## Finding the biaxial strain in the (001) plane that gives Ag2AuPd (Pmm2) a chosen density

For Ag2AuPd (Pmm2) I look for the biaxial strain in the (001) plane at which the density comes to 13.155 g/cm³, within 0.020 g/cm³, using PET-MAD-S 1.6 calculations in UPET 0.3.1. Runs are possible at -3, -2, -1 and 0 %, and at no other settings.

My first calculation is at 0 %. It gives 12.810 g/cm³. Since the value is too low and stretching a crystal usually lowers its density, I shift to -2 %. The result there is 13.044 g/cm³.

A straight line through the last two runs reaches the target at about -2.9 %. The nearest setting available is -3 %, which gives 13.145 g/cm³. That meets the target 13.155 g/cm³ within the tolerance, and I stop.